At what pressure does InCuTe2 (I-42d) reach a lattice parameter a of 6.0225 Å, within 0.0090 Å? I worked it out with LDA calculations in GPAW. My runs are limited to 0, 1.5, 3 and 6 GPa, with nothing in between.

My first run was at 6 GPa, which gives 5.9322 Å. At this point the value is too low. Since pressure usually shortens the lattice parameters, I moved to 1.5 GPa, which gave 6.0503 Å. A straight line through the last two runs reaches the target at about 2.6 GPa. The nearest setting I can use is 3 GPa, which gives 6.0074 Å. I ended up bracketing 6.0225 Å between 1.5 GPa and 3 GPa. These are adjacent settings and neither gets within the tolerance. Of the two, 3 GPa comes closest at 6.0074 Å, and linear interpolation puts the target at about 2.5 GPa.

To sum up, here is each run in the sequence I carried them out:

```
pressure (GPa)   a (Å)
6               5.9322
1.5             6.0503
3               6.0074
```